# A target band gap for Ga2TeSe (R3m) and the pressure that yields it

We vary the pressure for Ga2TeSe (R3m). The goal is a band gap of 0.55 eV, within 0.02 eV. The calculations use HSEsol in VASP. Before these calculations, all structures were relaxed with PBE+D3(BJ). Settings in between cannot be run. The allowed settings are 0, 2, 4 and 8 GPa.

The first setting tried is 0 GPa. It yields 0.86 eV.

The first run sits at one end of the available settings. Its value is too high. Settings on one side remain to be tried. Next comes 2 GPa, with a result of 0.68 eV.

A linear estimate from the last two runs points to about 3.4 GPa. We take the nearest setting, 4 GPa. The result is 0.54 eV.

The tolerance is met. The search took three runs in total.

All runs just described are gathered in the table below. Read it from top to bottom to follow the order of the work.

```json
[
  {"pressure (GPa)": 0, "band gap (eV)": 0.86},
  {"pressure (GPa)": 2, "band gap (eV)": 0.68},
  {"pressure (GPa)": 4, "band gap (eV)": 0.54}
]
```